# Tuning the minimum direct gap of Si2GeN4 (Pm) by varying the pressure

For Si2GeN4 (Pm), which pressure gives a minimum direct gap of 3.89 eV, to within 0.03 eV? Calculations with PBE, run in Quantum ESPRESSO 7.5, will tell us. Calculations are possible at 0, 5, 10 and 20 GPa, but not at any setting in between.

The first calculation is made at 0 GPa and gives 3.64 eV. At the extreme setting the value is too low. With no setting further out to try, the search has to continue on the opposite side, and 10 GPa is the next candidate. Its result is 4.07 eV. From a straight line through the two most recent points, the target lies near 5.8 GPa. At 5 GPa, the nearest available setting, the result is 3.87 eV. That is within the tolerance, so the search finishes after three runs.

The following table gathers the runs described above, listed in the order they were done.

| pressure (GPa) | minimum direct gap (eV) |
|---|---|
| 0 | 3.64 |
| 10 | 4.07 |
| 5 | 3.87 |